Calculations with rev-vdW-DF2 in VASP determine the share of S replaced by Te at which the mean nearest-neighbour distance of WSeS (Pm) comes to 2.4530 Å, within 0.0080 Å. Settings other than 0, 25, 50, 75 and 100 % are not available.

A first run at 25 % yields 2.4844 Å. Too high, with no direction known from one run. A second run at 50 % gives 2.5376 Å. The last two runs, joined by a straight line, reach the target at about 10 %. The run at 0 %, the nearest setting, yields 2.4585 Å. The result is within the tolerance, so the search stops here, after three runs.